Si10GeSn5 (P2): minimum direct gap against biaxial strain in the (100) plane

Goal: the biaxial strain in the (100) plane where Si10GeSn5 (P2)'s minimum direct gap comes to 0.319 eV, within 0.010 eV. Calculations are done with HSE06 in VASP. The structures come from an earlier relaxation with r2SCAN. Runs are possible only at -1, 0, +1 and +2 %.

Start at 0 %. The result is 0.483 eV. This is too high. One run does not show which way to go. So a second run is made at +2 %. It gives 0.323 eV. That is close enough. The search took two runs.